For Ce3HfO8 (P4/mmm), the aim is a lattice parameter c of 10.7543 Å, within 0.0040 Å, and the pressure needed for it is sought through calculations with PBE in VASP 6.6.1. Runs could be performed at 0, 1.5, 3 and 4.5 GPa and at no other settings.

At 0 GPa, the first run yields 10.7815 Å. The value so far was too high. Since pressure usually shortens the lattice parameters, the next run moved to 1.5 GPa, which gave 10.7541 Å. The result falls within the tolerance, which concluded the search.